### Searching crystals of two elements for a wanted density

Which of 11 crystals of two elements has a density of 2.2 g/cm³, within 0.3 g/cm³? To find out, we calculate the density with PBE+D3(BJ) in VASP, one candidate at a time. To guide the search, we can use the mean atomic mass of each candidate, which is already known and given in the table.

| candidate | mean atomic mass (u) |
|---|---|
| CuO (P4_2/mmc) | 40 |
| MnO2 (Pnma) | 29 |
| ZrBr3 (P6_3/mcm) | 83 |
| AgAu (P4/mmm) | 152 |
| H2O (I4_1/amd) | 6 |
| CdO (P4_2/mnm) | 64 |
| BeCl2 (Ibam) | 27 |
| P2Se3 (R-3m) | 60 |
| Bi2Te3 (C2/m) | 160 |
| HgSe (NiAs type) | 140 |
| Sb2Te3 (C2/c) | 125 |

A useful guide here comes from earlier results for crystals of two elements. In these, a higher mean atomic mass is mostly found together with a higher density, and we chose candidates accordingly.

The first candidate is Sb2Te3, and its density comes out as 7.0 g/cm³. This is too high, so we next take a crystal with a lower mean atomic mass: P2Se3, whose mean atomic mass is 60 u. It gives 4.9 g/cm³. The result is above the target. Following the rule of thumb, we turn to a lower mean atomic mass and try BeCl2 (27 u), which gives 2.0 g/cm³. With this result the crystal meets the requirement, and the search stops.